The task is to find, among 14 crystals that contain sulfur, a crystal whose density is 5.194 g/cm³ within 0.200 g/cm³. We use MACE-MPA-0 in MACE and calculate one candidate after the other.

Before starting, here is the mean atomic mass of every candidate:

```json
[
  {"candidate": "Ag10P2S8I3Cl", "structure": "Cm", "mean atomic mass (u)": 76},
  {"candidate": "NaLaHf2S6", "structure": "Amm2", "mean atomic mass (u)": 71},
  {"candidate": "AlGa3S6", "structure": "R3", "mean atomic mass (u)": 43},
  {"candidate": "Rb2MnS2", "structure": "Ibam", "mean atomic mass (u)": 58},
  {"candidate": "CdHg2Se2S", "structure": "Imm2", "mean atomic mass (u)": 117},
  {"candidate": "Sc3CuTe2S3", "structure": "P-62m", "mean atomic mass (u)": 61},
  {"candidate": "MgPb3S4", "structure": "Pm-3m", "mean atomic mass (u)": 97},
  {"candidate": "SiSeS", "structure": "I2_12_12_1", "mean atomic mass (u)": 46},
  {"candidate": "AgAsS", "structure": "Pnma", "mean atomic mass (u)": 72},
  {"candidate": "Li2Al2SeS3", "structure": "Pm", "mean atomic mass (u)": 30},
  {"candidate": "Pd2TeS3", "structure": "P2_1", "mean atomic mass (u)": 73},
  {"candidate": "Li3SbS4", "structure": "I-42m", "mean atomic mass (u)": 34},
  {"candidate": "Yb4SO3", "structure": "Pm-3m", "mean atomic mass (u)": 97},
  {"candidate": "Cu3BiS4", "structure": "I-42m", "mean atomic mass (u)": 66}
]
```

We pick candidates with one trend in mind. In earlier results for crystals that contain sulfur, a higher mean atomic mass mostly came with a higher density.

The first candidate is Pd2TeS3, and its density comes out as 6.381 g/cm³. We need a lower result, which points to a lower mean atomic mass. Rb2MnS2, with 58 u, gives 3.168 g/cm³. A straight line through the last two results puts the target at a mean atomic mass of about 67 u. Of the remaining candidates, Cu3BiS4 (66 u) comes nearest, and it gives 5.322 g/cm³. The result is within the tolerance, and this crystal is the one the search was after.